### Finding the pressure that gives ZnCdSeS (P3m1) a chosen lattice parameter a

For ZnCdSeS (P3m1), we search for the pressure that brings the lattice parameter a to 3.96 Å, allowing a deviation of 0.01 Å. All runs use PBEsol in GPAW. Only the following settings are available for runs: 0, 2, 4 and 6 GPa.

We begin at 0 GPa and obtain 4.01 Å. At this stage the value is too high. Physics helps with the next step: pressure usually shortens the lattice parameters. We therefore choose 4 GPa, which gives 3.92 Å. The linear estimate from the last two runs is about 2.2 GPa. The nearest setting we can use is 2 GPa, and it yields 3.96 Å. Since this is within the tolerance, the search is finished after three runs.